For WTeSe (single layer), the biaxial strain in its plane is varied until the ionisation energy reaches 4.90 eV within 0.01 eV. All runs use PBEsol in the unnamed code. Only the settings -2.4, -1.2, 0, +1.2 and +2.4 % are supported for runs.

At 0 %, the first run yields 4.85 eV.

Too low, but a single run cannot show which way to move. The second run, at -2.4 %, yields 4.68 eV.

A straight line through the last two runs reaches the target at about +0.7 %. The nearest available setting is +1.2 %, which gives 4.90 eV.

The result matches the target 4.90 eV within the tolerance, so no further runs are needed.